At which biaxial strain in the (001) plane does the density of Y2SiGeO7 (Cm) come to 4.400 g/cm³, within 0.007 g/cm³? This is answered by PBEsol calculations carried out in VASP. Runs are restricted to -1, 0, +1 and +2 %, and no other settings can be used.

The calculation at 0 % yields 4.377 g/cm³. It is known that stretching a crystal usually lowers its density. With the current value too low, -1 % was therefore chosen next, and 4.414 g/cm³ was obtained. The search ends without a match. The results for -1 % and 0 %, which are adjacent settings, bracket 4.400 g/cm³, yet both fall outside the tolerance. -1 % comes closest, at 4.414 g/cm³. Linear interpolation places the target at roughly -0.6 %.